The goal is the share of Zn replaced by Cd at which MgZnSeS (P3m1) has a lattice parameter a of 4.04 Å, to within 0.01 Å. Each run uses SevenNet-0 in SevenNet 0.13.0. Calculations can be done for 0, 33.3, 66.7 and 100 % and for no other setting.

We start at 100 % and get 4.20 Å. The result is too high, and the first run sat at the edge of the range. So only one direction is left. Running 66.7 % gives 4.15 Å. The value is still short of the target, though moving the right way. The next run, at 33.3 %, gives 4.10 Å. That is closer, yet still short of the target. So we continue to 0 % and get 4.04 Å. This meets the target, 4.04 Å, within the tolerance. The search took four runs.